Using optB86b-vdW in VASP, candidates from 10 crystals with the zinc-blende structure are calculated one after the other until one has a longitudinal speed of sound within 0.300 km/s of 4.009 km/s. Below, each candidate with its mean atomic mass, which is known beforehand.

| candidate | mean atomic mass (u) |
|---|---|
| GaAs | 72.32 |
| AlP | 28.98 |
| InSb | 118.29 |
| InN | 64.41 |
| SiGe | 50.36 |
| AlN | 20.49 |
| SiC | 20.05 |
| TaC | 96.48 |
| InAs | 94.87 |
| AlAs | 50.95 |

Among crystals with the zinc-blende structure, a higher mean atomic mass has mostly gone with a lower longitudinal speed of sound in earlier results, so the choice is made with that in mind. GaAs is calculated first and gives 4.793 km/s. Too high. Next is InAs, which has a higher mean atomic mass (94.87 u), giving 3.934 km/s. This is the crystal we were looking for, so the search stops here.